The task is to find which of 8 crystals of four elements has a band gap of 0.674 eV, within 0.100 eV. The band gap is calculated for one candidate at a time, with HSEsol in VASP 6.6.1. The crystal structures had been relaxed with PBEsol before these calculations. The candidates and their known mean atomic mass are listed below.

```json
[
  {"candidate": "Li4VInO6", "structure": "Cm", "mean atomic mass (u)": 24.13},
  {"candidate": "KNaNb2O6", "structure": "R3", "mean atomic mass (u)": 34.39},
  {"candidate": "Ca2MgP2O8", "structure": "R-3m", "mean atomic mass (u)": 22.65},
  {"candidate": "GaTlTeSe", "structure": "Fmmm", "mean atomic mass (u)": 120.17},
  {"candidate": "YScAlN3", "structure": "P3m1", "mean atomic mass (u)": 33.81},
  {"candidate": "Sr2H3NO6", "structure": "P-62m", "mean atomic mass (u)": 24.02},
  {"candidate": "K2ZrSb2S6", "structure": "P-3", "mean atomic mass (u)": 55.03},
  {"candidate": "HfTi2Pb3O9", "structure": "P4mm", "mean atomic mass (u)": 69.32}
]
```

The choice of candidates is guided by earlier results. For crystals of four elements, those with a higher mean atomic mass mostly have a smaller band gap.

The search starts with Li4VInO6. The result is 4.013 eV.

This is above the target. The next crystal is HfTi2Pb3O9, whose mean atomic mass of 69.32 u is higher. It gives 2.749 eV.

This result is too high. A crystal with a higher mean atomic mass is therefore next. This is GaTlTeSe, with a mean atomic mass of 120.17 u. It gives 0.674 eV.

This value is close enough to the target. No further crystal is checked.